We require the pressure that brings the maximum zone-centre phonon frequency without LO shift of Ca2ZnN2 (I4/mmm) to 720.4 cm⁻¹ (tolerance 3.0 cm⁻¹). Runs were made with Quantum ESPRESSO at the PBEsol level. For this study, calculations are possible at 0, 4, 8 and 16 GPa and at no other setting.

We began at 0 GPa, which gives 681.5 cm⁻¹.
Because the first setting was at the edge of the range and its value was too low, the remaining settings all lie in one direction. 4 GPa follows and returns 701.4 cm⁻¹.
A straight line through the last two runs suggests 7.8 GPa. The nearest setting that can be used is 8 GPa, giving 719.4 cm⁻¹.
This is within tolerance of the target, so the search ends after three runs.